### Finding the strain along [111] under uniaxial stress that gives AlAs (zinc blende) a chosen minimum optical phonon frequency

Using VASP with PBEsol, runs at several values of the strain along [111] under uniaxial stress are made until the minimum optical phonon frequency of AlAs (zinc blende) is within 1 cm⁻¹ of 347 cm⁻¹. Runs are available only at the following settings: -1.5, -0.75, +0.75 and +1.5 %.

A first run at +0.75 % yields 350 cm⁻¹.

Too high so far. To find out which way to move, a second run is done at -0.75 %, with a result of 355 cm⁻¹.

A linear estimate based on the last two runs suggests +1.65 %. Since +1.5 % is the nearest setting available, that is where the next run goes. It gives 347 cm⁻¹.

That is within the tolerance of the target, so the search ends after three runs in total.